**Reaching a target mean nearest-neighbour distance in BN (wurtzite) by adjusting the strain along [11-20] under uniaxial stress**

For BN (wurtzite), the aim is a mean nearest-neighbour distance of 1.567 Å, within 0.001 Å. The strain along [11-20] under uniaxial stress is varied, and each setting is calculated with PBE in ABINIT. Calculations are available only at -2.4, -1.6, -0.8 and 0 %.

The initial run is made at -2.4 % and gives 1.547 Å. The value so far is too low. It is known that stretching a crystal usually moves its atoms apart. The next run therefore uses -1.6 %, which gives 1.553 Å.

A straight line through the last two runs reaches the target at about +0.27 %. The nearest available setting is 0 %, which gives 1.567 Å. This result is within the tolerance. No further run is needed.